**Pressure required for a given band gap of Si3N4 (P6_3/m)**

This entry determines the pressure at which the band gap of Si3N4 (P6_3/m) reaches 6.966 eV, within 0.006 eV, using r2SCAN0 calculations in the unnamed code. The geometries used here come from an earlier relaxation with PBEsol. Calculations are available only at the following settings: 0, 3, 6 and 9 GPa.

The first run, at 0 GPa, gives 6.920 eV.

Too low a value at the very first setting, which lies at one end of the range, leaves settings on one side only. Of these, 3 GPa is tried next and gives 6.965 eV.

With that, the result lies within the tolerance, and the search stops after two runs.